# Which of the crystals of four elements has the band gap we want

I used HSE06 in VASP to find which of 12 crystals of four elements reaches a band gap of 1.19 eV. The tolerance was 0.10 eV, and each run covered one candidate. The crystal structures had been relaxed beforehand with r2SCAN, a different method from the one used here.

The candidates and their known mean atomic mass:

```
candidate   structure  mean atomic mass (u)
GaIn2Bi2P       I-4m2                124.72
NaHf2FeO6        Amm2                 53.18
ZnHg3SeS3          Pm                105.29
Ta2NbCr3N6       P31m                 57.90
Mg4CdSe2S3        R3m                 46.38
Rb2InCuF6       Fm-3m                 46.33
ZnBePb2As4       Ama2                 98.56
ZnGa4CdO8       F-43m                 41.76
HfTiPt2S8        C2/m                 72.75
Mg2GeSnO6          Cc                 33.59
Ti3SnPb2O9     P4/mmm                 54.71
TaInSn2O6       Fm-3m                 62.92
```

For crystals of four elements, earlier results link the two properties in opposite directions. Those with a higher mean atomic mass mostly have a smaller band gap. I picked candidates on that basis.

The search began with NaHf2FeO6. That gives 2.60 eV. Too high, so I picked HfTiPt2S8, whose mean atomic mass is higher at 72.75 u. Its result is 1.14 eV. So this is the crystal that meets 1.19 eV.